Using LAMMPS at the Stillinger-Weber level, we search for the share of Hg replaced by Cd that brings the density of HgS (zinc blende) to 4.886 g/cm³ within 0.100 g/cm³. Within this study, simulations are restricted to 0, 25, 50, 75 and 100 %.

Initially, at 50 %, the value is 6.267 g/cm³. This is too high, and one run does not indicate the direction, so a second run at 75 % follows. It gives 5.550 g/cm³. Linear estimation from the last two points suggests about 98 %, so 100 % is run next, yielding 4.830 g/cm³. With 4.830 g/cm³ at 100 %, the target of 4.886 g/cm³ is reached in three runs.

In order of execution, the calculations discussed above are as follows.

```
share replaced (%)  density (g/cm³)
50                            6.267
75                            5.550
100                           4.830
```